On the choice of strain along [11-20] under uniaxial stress that gives ZnCd2SeS2 (P3m1) a desired density

The question here is at which strain along [11-20] under uniaxial stress the density of ZnCd2SeS2 (P3m1) reaches 4.93 g/cm³, within 0.01 g/cm³, and calculations with Stillinger-Weber in LAMMPS are used to answer it. The search is confined to the settings 0, +1.2, +2.4 and +3.6 %, since these are the only ones at which a run can be made.

A first calculation at 0 % yields 4.96 g/cm³. It is known that stretching a crystal usually lowers its density. With the current value too high, this fixes the side on which the search must continue, and the run with +1.2 % returned 4.93 g/cm³. That is close enough to 4.93 g/cm³, so no further run is needed.